Which of 10 crystals of space group Imm2 that contain oxygen has a minimum direct gap of 4.359 eV, within 0.200 eV? The minimum direct gap is calculated for one candidate at a time with G0W0@PBE in VASP. All structures are those obtained by prior relaxation with PBE.

Each candidate's mean atomic mass, known in advance, is given below.

| candidate | mean atomic mass (u) |
|---|---|
| ZrTiPb2O6 | 65 |
| Zn3SO2 | 43 |
| LaYAl2O6 | 38 |
| NaNO2 | 17 |
| HfAl2PbO6 | 54 |
| HfTiPb2O6 | 74 |
| YScAl2O6 | 28 |
| SrHfAl2O6 | 42 |
| MgZnCdO3 | 42 |
| LaAl2BiO6 | 50 |

The choice is guided by earlier results for crystals of space group Imm2 that contain oxygen, in which the minimum direct gap is mostly smaller where the mean atomic mass is higher.

The first candidate, HfAl2PbO6, gives a minimum direct gap of 4.939 eV. To lower the result, ZrTiPb2O6, with a higher mean atomic mass of 65 u, is calculated next: 4.220 eV. It is thus the crystal sought, found after two runs.